# Finding the biaxial strain in the (001) plane that gives VPt2Si3 (Pmc2_1) a chosen density

The question is what biaxial strain in the (001) plane brings the density of VPt2Si3 (Pmc2_1) to 10.63 g/cm³, give or take 0.03 g/cm³. It is settled by PBEsol calculations in VASP 6.6.1. Runs are possible only at -2.4, -1.2, 0, +1.2 and +2.4 %.

The search begins at 0 %, which gives 10.31 g/cm³. -2.4 % is tried next because the value so far is too low and stretching a crystal usually lowers its density. The result is 10.64 g/cm³.

This lies close enough to the target of 10.63 g/cm³, and the search stops after two runs. Between the runs, an interpolation puts exactly 10.63 g/cm³ at about -2.33 %.